**Search over biaxial strain in its plane for a target electron affinity of ZrHfS4 (single layer)**

For ZrHfS4 (single layer), the biaxial strain in its plane is varied until the electron affinity comes to 5.307 eV, within 0.007 eV. The calculations use PBEsol in GPAW 26.7.0. Only the settings -1, 0, +1 and +2 % are available for runs.

The first run, at -1 %, gives 5.354 eV. The value from the first run, taken at a range limit, exceeds the target. The search continues on the one open side with 0 %, which gives 5.306 eV. That meets the target of 5.307 eV. Search complete.